The task is to find, among 10 films that contain indium, a crystal whose surface energy is 0.639 J/m² to within 0.040 J/m². Each candidate is calculated separately using UPET 0.3.1 with PET-OMat-S.

Here are the known values of the mean nearest-neighbour distance for the candidates, taken from earlier calculations.

| candidate | crystal structure | film | mean nearest-neighbour distance (Å) |
|---|---|---|---|
| Y2GaInN4(11-20) | R-3m | 5.0 Å | 2.1514 |
| YScInN3(010) | Imm2 | 9.4 Å | 2.2764 |
| In2AgSn(110) | P4/mmm | 4.7 Å | 3.0253 |
| AlIn2As3(11-20) | P3m1 | 8.4 Å | 2.5610 |
| InTe(101) | I4/mcm | 11.1 Å | 2.9083 |
| InN(001) | rock salt | 4.7 Å | 2.3062 |
| InAgO2(11-20) | R-3m | 8.2 Å | 2.0939 |
| VInC2(11-20) | R3m | 6.8 Å | 1.9222 |
| Ga4InSb2As3(010) | Imm2 | 6.4 Å | 2.5690 |
| GaInSb2(11-20) | R3m | 8.9 Å | 2.7322 |

For films that contain indium, the surface energy is mostly lower where the mean nearest-neighbour distance is larger, according to earlier results. This guided my choice. First I calculated YScInN3(010), and the surface energy is 0.844 J/m². The value is above the target. I therefore chose AlIn2As3(11-20), with its larger mean nearest-neighbour distance of 2.5610 Å, and got 0.481 J/m². From a linear estimate over the last two runs, the mean nearest-neighbour distance should be about 2.4371 Å. The closest remaining candidate is InN(001) at 2.3062 Å, which gives 0.657 J/m². I therefore ended the search here, since this is the crystal I set out to find.